Objective: a change in volume per atom of -6.819 % ± 0.500 % for BaTiS3 (P6_3/mmc), reached by adjusting the pressure. Method: PBE, run in VASP. No settings other than 1.5, 3, 4.5 and 6 GPa can be run.

At 1.5 GPa, the first calculation yields -3.130 %. Setting 3 GPa was chosen next. The first run, at the end of the available range, had given a value above the target, which leaves only settings on one side. The run with 3 GPa gives -5.833 %. The value moved toward the target without reaching it. A run further on, at 4.5 GPa, yields -8.184 %. Between 3 GPa and 4.5 GPa there is no further setting to try, and the target of -6.819 % sits between their results without either being close enough. The nearest value is -5.833 %, from 3 GPa. Interpolation between the two points puts the target at about 3.6 GPa.